Which of 9 crystals that contain copper has a bulk modulus of 98.66 GPa, to within 3.00 GPa? We calculate the bulk modulus with CHGNet 0.3.0 in the chgnet package, one candidate at a time. Earlier calculations have already provided the mean nearest-neighbour distance for all candidates. They are collected in the following table.

```
candidate,structure,mean nearest-neighbour distance (Å)
MgCuO2,P3m1,1.97
ZnCu2GeS4,I-42m,2.30
CoCuRh4O8,F-43m,2.03
CuSnPF,P4/mmm,2.28
Sr4MnCuO6,C2/m,2.14
Mg2Cu,antifluorite,2.70
Cu2O,Pn-3m,1.85
InCuTe2,I-42d,2.66
CuCl,zinc blende,2.34
```

To choose the next candidate, we use a trend seen in earlier results for crystals that contain copper: where the mean nearest-neighbour distance is larger, the bulk modulus is mostly lower. The search opens with InCuTe2. Its bulk modulus is 41.21 GPa. Since we are below the target, we choose a crystal with a smaller mean nearest-neighbour distance. CuSnPF, at 2.28 Å, gives 70.72 GPa. By a straight-line estimate, we want a mean nearest-neighbour distance of about 1.92 Å. The remaining candidate closest to this is MgCuO2, at 1.97 Å, and it gives 100.57 GPa. The search is finished, since this crystal comes close enough to 98.66 GPa. It took three runs.